For AgPtRu2 (P3m1), we look for the biaxial strain in the (0001) plane giving a density of states near the Fermi level of 0.687 states/eV per atom, accepting results within 0.004 states/eV per atom. The calculations use WC in SIESTA. All structures were first relaxed with r2SCAN and then used unchanged in the calculations. Calculations can be carried out only at -3, -1.5, 0, +1.5 and +3 %, so any answer is restricted to these settings.

A first calculation at 0 % returns 0.708 states/eV per atom.

Too high. A single run cannot indicate the direction of change, so we try -1.5 % next, which gives 0.689 states/eV per atom.

As this falls within the tolerance, the search is complete after two runs.